Using VASP with PBEsol, we search for the pressure at which the band gap of NaBr (rock salt) comes to 4.26 eV within 0.01 eV. The choice is restricted to the settings 0, 0.5, 1, 1.5 and 2 GPa, since runs are possible at these values only.

We start at 2 GPa, which gives 4.31 eV. With the first run already at an end of the range and its value too high, there was just one direction left to go. Moving that way to 1.5 GPa gave 4.26 eV. This run meets the target. At 1.5 GPa we obtain 4.26 eV, and the search ends after two runs.